The task: find the pressure at which AlInO3 (P6_3/mmc) has a minimum direct gap of 4.80 eV, give or take 0.02 eV. Calculations with GLLB-SC, run in GPAW, will answer it. As a preparation step, all crystal structures were relaxed with PBE. In this tutorial, the only settings we can run are 0, 3, 6 and 9 GPa.

Starting at 0 GPa, the result is 4.65 eV.

With the first run at the end of the range and its value too low, the settings on one side are all that is left. The run with 3 GPa gives 4.80 eV. Since this lies within the tolerance, no further runs are needed.